**Screening crystals that contain gallium by density**

We have 12 crystals that contain gallium. We want one whose density is 5.8 g/cm³, give or take 0.1 g/cm³. Candidates are calculated one by one with PET-OMat-S in UPET. We start from the mean atomic mass, which is known for all candidates:

\begin{tabular}{lrr}
\hline
candidate & structure & mean atomic mass (u) \\
\hline
Y5GaN6 & P-6m2 & 50 \\
Ga2TeS & R-3m & 75 \\
Al3GaAsP3 & Cm & 40 \\
Ga4InAs2P3 & R3m & 64 \\
Al2GaInSb2As2 & Fmm2 & 79 \\
GaIn4As4P & Cm & 86 \\
GaTlAsP & Pmm2 & 95 \\
Ga4BiSb3 & Cm & 107 \\
Ga6PN5 & P3m1 & 43 \\
ScAl6GaN8 & C2/m & 24 \\
AlGaIn2As2P2 & C2 & 67 \\
AlGa2In3As6 & C2 & 80 \\
\hline
\end{tabular}

For crystals that contain gallium, earlier results link mean atomic mass and density. Where the mean atomic mass is higher, the density is mostly higher too. That steers the search. The first candidate is GaIn4As4P. Its density comes out at 5.1 g/cm³. The result is below the target. We move to Ga4BiSb3, with a higher mean atomic mass of 107 u. Its result is 5.7 g/cm³. So this crystal is the one sought. We stop here.